This search covers 15 crystals of space group Cmm2. We seek a minimum direct gap of 1.741 eV within 0.090 eV. Each candidate is calculated in turn with PBEsol in GPAW 26.7.0. For each candidate, the formation energy is known from earlier calculations. The values are as follows.

```
candidate     formation energy (eV/atom)
ZrTi2GeO8                         -2.810
TaAg3Te2Se2                       -0.276
ZrHfTi2O8                         -3.270
MgZn3Se2S2                        -0.871
Hf2NbAlO8                         -3.150
Hf2SiSnO8                         -2.774
Zn3PbSe2S2                        -0.550
Hf2TiSiO8                         -3.121
Si5Ge3                             0.015
Si5GeSn2                           0.101
Mg3Zn2Hg3Se8                      -0.694
TaCu3As2I2                        -0.082
TiGe2SnO8                         -2.055
Mg3CdSe2S2                        -1.133
TiSiSn2O8                         -2.274
```

In earlier results for crystals of space group Cmm2, a smaller minimum direct gap mostly comes with a higher formation energy. Candidates are chosen with this in mind. A first calculation, for Hf2SiSnO8, gives 2.925 eV. Too high, so a crystal with a higher formation energy is tried: MgZn3Se2S2, at -0.871 eV/atom, which gives 1.731 eV. This crystal matches the target of 1.741 eV. No further candidates are needed.